Which of 8 crystals that contain selenium has a band gap of 0.6 eV, within 0.1 eV? To answer this, candidates are calculated one after another using PBE+D3(BJ) in GPAW. The geometries used here are not relaxed with the same method as the properties. They come from an earlier relaxation with r2SCAN.

Each candidate's mean atomic mass is known beforehand and is given in the table below.

| candidate | mean atomic mass (u) |
|---|---|
| Cd3TeSeS (Imm2) | 96.0 |
| CdSe (wurtzite) | 95.7 |
| TlCuSe2 (I-42d) | 106.5 |
| ZnSe (zinc blende) | 72.2 |
| BiSbSe4 (Cmcm) | 107.8 |
| CaMg2CdSe4 (Cm) | 64.6 |
| MgSe (zinc blende) | 51.6 |
| ZnCd6HgSe8 (P1) | 98.3 |

For crystals that contain selenium, previous results indicate that the band gap is mostly smaller where the mean atomic mass is higher, and the search makes use of this. The first candidate is ZnCd6HgSe8, whose band gap comes out at 0.4 eV. With the value below the target, a candidate with a lower mean atomic mass is needed, and CdSe (95.7 u) gives 0.6 eV. The result is within tolerance of the target, which identifies this as the crystal sought.